We looked for the biaxial strain in the (001) plane at which the minimum direct gap of SiS2 (I-42d) comes to 2.88 eV, give or take 0.01 eV. All runs were done with PBEsol in GPAW 26.7.0. Runs exist for -4.5, -3, -1.5 and 0 % and for no other settings.

At 0 %, the first result is 2.96 eV. An extreme setting was tried first. The value there is too high. Only one direction is left open. Setting −1.5 % is run next. It yields 2.88 eV. This lands within the tolerance around the target of 2.88 eV, so no further runs are needed.